Calculations with PBEsol in GPAW were used to establish the biaxial strain in the (0001) plane at which GePbB2O6 (R-3) attained an in-plane stress of -6.12 GPa, with a tolerance of 0.80 GPa. The grid of settings comprised -3, -1.5, +1.5 and +3 % only.

A first calculation was made at -1.5 % and gave -3.87 GPa. The value obtained so far was too high. Since more stretching needs more tensile stress, the next run used -3 %, which gave -7.75 GPa. Between -3 % and -1.5 %, two adjacent settings, the results enclosed the target of -6.12 GPa, but neither came within the tolerance. The closer of the two was -3 %, which gave -7.75 GPa. By linear interpolation, the target would be reached at about -2.4 %.